In this example, the question is at which strain along [0001] under uniaxial stress the band gap of AlCuO2 (R-3m) reaches 2.423 eV, within 0.020 eV. To answer it, we run calculations with mTASK in VASP. The structures used here were relaxed beforehand with a different method, HSE06. Before you choose, check which settings are available. The calculations exist only for -2, 0, +1 and +2 %.

Our first try is at −2 %, and it gives 2.872 eV.

Because we started at an extreme setting and the result was too high, there is only one direction left to go. Next comes +1 %, which gives 2.527 eV.

From the last two runs, a linear estimate puts the target at roughly +1.9 %. We take +2 %, the nearest available setting, and obtain 2.419 eV.

Since this lies within the tolerance, no further runs are needed.

Here is a summary of all the runs, arranged in the order in which they were performed.

| strain (%) | band gap (eV) |
|---|---|
| −2 | 2.872 |
| 1 | 2.527 |
| 2 | 2.419 |